We search 14 aluminium-doped crystals that contain oxygen for a change in volume per atom of -2.672 %, allowing a deviation of 0.100 %. The calculations, one candidate at a time, use PBEsol in the unnamed code. Before starting, we gather the distance to the site's neighbours of each candidate from earlier calculations in the following table.

| candidate | crystal structure | defect | mean distance to neighbours (Å) |
|---|---|---|---|
| Sr2TiMoO6 | I4/m | Al-doped, cell of 40 atoms | 1.9147 |
| In2SiGeO7 | Cm | Al-doped, cell of 44 atoms | 1.7801 |
| LaLuY2O6 | Pm | Al-doped, cell of 30 atoms | 2.3673 |
| MgCoGeO4 | Imma | Al-doped, cell of 28 atoms | 1.9365 |
| BaCu3O4 | Cmmm | Al-doped, cell of 32 atoms | 1.8098 |
| YScSi2O7 | C2 | Al-doped, cell of 33 atoms | 1.7543 |
| Si3GeO8 | C2 | Al-doped, cell of 48 atoms | 1.7401 |
| Si2SnO6 | C2 | Al-doped, cell of 36 atoms | 1.7519 |
| PbO2 | Pa-3 | Al-doped, cell of 48 atoms | 1.9505 |
| ZrHfGe2O8 | I-4 | Al-doped, cell of 24 atoms | 1.8019 |
| Zn2PHO5 | P-1 | Al-doped, cell of 36 atoms | 1.8806 |
| NiCuO4 | Imma | Al-doped, cell of 24 atoms | 1.8963 |
| MgZnO2 | P3m1 | Al-doped, cell of 32 atoms | 1.8079 |
| La2MgGeO6 | R-3 | Al-doped, cell of 40 atoms | 1.9044 |

Earlier results for aluminium-doped crystals that contain oxygen show that those with a larger distance to the site's neighbours mostly have a smaller change in volume per atom, and we use this to guide the choice of candidates.

The first candidate is Al-doped MgCoGeO4, and the calculation gives -1.396 %. Too high. A crystal with a larger distance to the site's neighbours should bring us closer, so we try Al-doped PbO2 with 1.9505 Å, which gives -2.718 %. This crystal is therefore the one we were looking for, and the search ends here.